### Effect of share of Ba replaced by Sr on the lattice parameter a of Ba3Zr2SnO9 (Cmmm), with a target value in view

Question: what share of Ba replaced by Sr gives Ba3Zr2SnO9 (Cmmm) a lattice parameter a of 5.9046 Å, within 0.0040 Å? The runs below use r2SCAN as implemented in VASP 6.6.1. Runs are available at 0, 33.3, 66.7 and 100 % and at no other settings.

The first run, at 100 %, gives 5.8224 Å. My first run used the setting at one end of the range, and its result came out too low. That leaves only settings on one side, so I ran 33.3 % next, which gives 5.8837 Å.

Drawing a straight line through the last two results puts the target near 11 %. At 0 %, the nearest setting, I obtain 5.9055 Å. 0 % gives 5.9055 Å, which is close enough to 5.9046 Å. That completes the search in three runs.

I summarise all of these runs in the following table, in the order made.

| share replaced (%) | a (Å) |
|---|---|
| 100 | 5.8224 |
| 33.3 | 5.8837 |
| 0 | 5.9055 |